# Finding a wanted maximum zone-centre phonon frequency without LO shift among crystals that contain cadmium

Among 12 crystals that contain cadmium, we look for a maximum zone-centre phonon frequency without LO shift of 256.51 cm⁻¹, with a tolerance of 20.00 cm⁻¹. The maximum zone-centre phonon frequency without LO shift is calculated with PBEsol in VASP, one crystal after another.

The table below lists the mean nearest-neighbour distance of each candidate, taken from earlier calculations.

```
candidate                  mean nearest-neighbour distance (Å)
CdPb3S4 (R-3m)                                          2.8642
Mg4ZnCdO6 (P2/m)                                        2.1162
CdTiO3 (R-3)                                            1.9501
Cd2AgSn (F-43m)                                         3.0345
CaCdGeP2 (P6_3mc)                                       2.5725
RbCdBr3 (P6_3mc)                                        2.9616
Li2InCd (Heusler)                                       2.8512
TiCdPd2 (P4/mmm)                                        2.7043
MgCdTeSe (Pmm2)                                         2.6568
NaCdF3 (cubic perovskite)                               2.3645
LiCdPdSn (F-43m)                                        2.8141
Cd5TeSeS3 (R3m)                                         2.5713
```

Earlier results for crystals that contain cadmium show that those with a larger mean nearest-neighbour distance mostly have a lower maximum zone-centre phonon frequency without LO shift. This guides the choice of candidates.

The search begins with TiCdPd2. Its calculated maximum zone-centre phonon frequency without LO shift is 226.55 cm⁻¹.

Since the value is too low, we move to MgCdTeSe, which has a smaller mean nearest-neighbour distance (2.6568 Å). The result is 263.71 cm⁻¹.

This crystal meets the target of 256.51 cm⁻¹, so the search stops after two runs.